Search among crystals that contain tantalum for a target formation energy

This entry searches 8 crystals that contain tantalum for a formation energy of -3.326 eV/atom within 0.080 eV/atom. Each candidate is calculated in turn with MACE-MPA-0 in MACE 0.3.16. The table lists the mean nearest-neighbour distance of every candidate, taken from earlier calculations.

| candidate | structure | mean nearest-neighbour distance (Å) |
|---|---|---|
| Ta2NbN3 | P-6 | 2.0657 |
| Ta2NbSiC2 | P-3m1 | 2.2846 |
| LuYTaNbO8 | P2 | 1.9869 |
| HfTi2TaSi4 | Pmm2 | 2.5947 |
| Ta2VSiC2 | I4mm | 2.1922 |
| LiTaNbAgO6 | R3 | 1.9914 |
| Ti3TaSi2Ge2 | Pmmm | 2.6058 |
| TaAl2Rh | P4/mmm | 2.7548 |

In earlier results for crystals that contain tantalum, those whose mean nearest-neighbour distance is larger mostly have a higher formation energy. The selection follows this rule, restricted to crystals that contain tantalum.

Starting with HfTi2TaSi4, the calculated formation energy is -0.431 eV/atom. The next candidate, LiTaNbAgO6, has a smaller mean nearest-neighbour distance of 1.9914 Å and gives -2.387 eV/atom. Too high: the search moves to a smaller mean nearest-neighbour distance, choosing LuYTaNbO8 (1.9869 Å). The result is -3.362 eV/atom. LuYTaNbO8 comes out at -3.362 eV/atom, within tolerance, and the search ends after three runs.